## Determination of the biaxial strain in the (0001) plane at which CoNiPt2 (P3m1) attains a prescribed density

For CoNiPt2 (P3m1), the biaxial strain in the (0001) plane is sought at which the density equals 15.82 g/cm³ within a tolerance of 0.06 g/cm³. The calculations are done with PBEsol in SIESTA. Only the settings -3, -1.5, 0, +1.5 and +3 % are available for the runs.

A first run is made at 0 %. It gives 16.11 g/cm³.

With the value too high, the choice of the next setting follows from physics: stretching a crystal usually lowers its density. The run at +1.5 % gives 15.84 g/cm³. This lies within the tolerance of the target value, and no further runs are needed.